### A target band gap among crystals that contain phosphorus

Which of 12 crystals that contain phosphorus has a band gap of 1.680 eV, within 0.070 eV? Candidates are calculated one at a time, using revPBE in VASP. Structure relaxation used a different method: PBE.

Below, each candidate appears with its known mean atomic mass.

| candidate | structure | mean atomic mass (u) |
|---|---|---|
| AlIn2As2P | P3m1 | 73 |
| B2PN | P-4m2 | 17 |
| FeMoPbP | Pm | 97 |
| Al5AsP4 | I-4 | 33 |
| Nb2AsP | Imm2 | 73 |
| Al2PN | R-3m | 25 |
| AlGa2As2P | Imm2 | 58 |
| FeMoBiP | Pm | 98 |
| FeMoSbP | Pm | 76 |
| CsRbP2H4O8 | Pm | 26 |
| PdPBr | P2_12_12_1 | 72 |
| B2PN | Cm | 17 |

Among crystals that contain phosphorus, a higher mean atomic mass mostly goes with a smaller band gap. Earlier results show this. The choice of candidate follows it.

1. First up: FeMoSbP, with a calculated band gap of 0.000 eV.
2. This undershoots. The search turns to Al5AsP4, whose mean atomic mass is lower at 33 u. The result is 1.646 eV.

This is the crystal that was looked for. The search took two runs.